A volume per atom of 10.77 Å³, with a tolerance of 0.10 Å³, is to be found among 10 crystals that contain nickel. Each candidate is calculated separately with PBEsol in VASP 6.6.1. The mean atomic mass is already known for every candidate and is listed below.

| candidate | structure | mean atomic mass (u) |
|---|---|---|
| Ta3Ni2Si | Fd-3m | 115 |
| NiPdIr2Si4 | Pm | 83 |
| NiPtAs | P4/nmm | 110 |
| CoNi4 | C2/m | 59 |
| Mn2NiPd | I4/mmm | 69 |
| BaHfAl6Ni4 | P6/mmm | 59 |
| AlNiO3 | R-3 | 27 |
| Ni3PdSi4 | Pm | 49 |
| MnCoNiGe | F-43m | 61 |
| CdCoNiGe | P4mm | 76 |

Among crystals that contain nickel, mean atomic mass and volume per atom mostly rise together according to earlier results. This trend was used to pick the next candidate.

Starting with Mn2NiPd, a value of 13.21 Å³ is found.

This is too high, so a crystal with a lower mean atomic mass is taken next: AlNiO3, with a mean atomic mass of 27 u. It gives 8.77 Å³.

The linear estimate based on the last two points gives a mean atomic mass of about 46 u. Among the candidates not yet calculated, Ni3PdSi4 is closest at 49 u. It gives 12.53 Å³.

The search is concluded without a match. Based on the results so far and the selection rule used, the sought crystal should have a mean atomic mass between 27 u and 49 u, but none of the untried candidates falls in that range. The closest result, 12.53 Å³, was obtained for Ni3PdSi4.